Which of 11 crystals of space group C2 has an effective electron mass of 0.12 mₑ, within 0.03 mₑ? We calculate the effective electron mass for one candidate at a time, with PBE in SIESTA. We take the structures as relaxed with r2SCAN.

For each candidate, earlier calculations provide the band gap. We list these values below.

| candidate | band gap (eV) |
|---|---|
| LuInSi2O7 | 3.558 |
| Ga3InHg2Se8 | 1.042 |
| Si5SnC6 | 1.402 |
| LuYSi2O7 | 4.859 |
| Zr3Ge3N8 | 1.565 |
| Hf3Ge3N8 | 1.774 |
| GaIn3Hg2Se8 | 0.878 |
| ScAlSi2O7 | 4.526 |
| Sc2AlInSi4O14 | 3.917 |
| Si3Ge3N8 | 3.027 |
| ScInSi2O7 | 3.621 |

Earlier data on crystals of space group C2 show a trend. Those with a larger band gap mostly also have a larger effective electron mass. We let this trend guide the search.

The first candidate is Si3Ge3N8. Its effective electron mass comes out as 0.41 mₑ.

This is too high. So we pick a crystal with a smaller band gap: Hf3Ge3N8, with 1.774 eV. It gives 0.67 mₑ.

Against expectation, Hf3Ge3N8 takes us further from the target. Other factors besides the band gap matter. We keep searching. We need a lower value, so we move to a smaller band gap. GaIn3Hg2Se8 has 0.878 eV and gives 0.11 mₑ.

This is the crystal we are looking for, so the search ends.